### Tuning the volume per atom of CdSiSbN (P3m1) by strain along [1-100] under uniaxial stress

Objective: find the strain along [1-100] under uniaxial stress at which the volume per atom of CdSiSbN (P3m1) reaches 21.603 Å³ within 0.010 Å³. Each run is a MACE-MPA-0 calculation in MACE. Runs are available only at the following settings: -0.75, 0, +0.75 and +1.5 %.

The first run is made at −0.75 % and gives 21.578 Å³. The current result is too low. It is known that stretching a crystal usually gives it more volume. Accordingly, 0 % is chosen next. Result: 21.646 Å³. −0.75 % and 0 % are neighbouring settings, and the target of 21.603 Å³ lies between their results. Neither result is within the tolerance. The closer one is obtained with −0.75 %: 21.578 Å³. Linear interpolation between the two results reaches the target at about −0.47 %.